Calculations with CP2K 2026.2, using PBE, are employed to determine the biaxial strain in the (001) plane at which the volume per atom of Si2GeO6 (C2) equals 13.327 Å³ to within 0.020 Å³. Calculations are, however, available only at -0.5, 0, +0.5 and +1 %, so the answer must be drawn from these settings alone.

Starting at -0.5 %, one obtains 13.128 Å³. It is known that stretching a crystal usually gives it more volume. As the result obtained so far is too low, the search moves accordingly to 0 %, where the value is 13.230 Å³. Taking the last two results to lie on a straight line gives an estimate of about +0.48 %, and the run is made at the nearest available setting, +0.5 %. It gives 13.329 Å³. As this is within the tolerance of the target, the search is complete, having required three runs in all.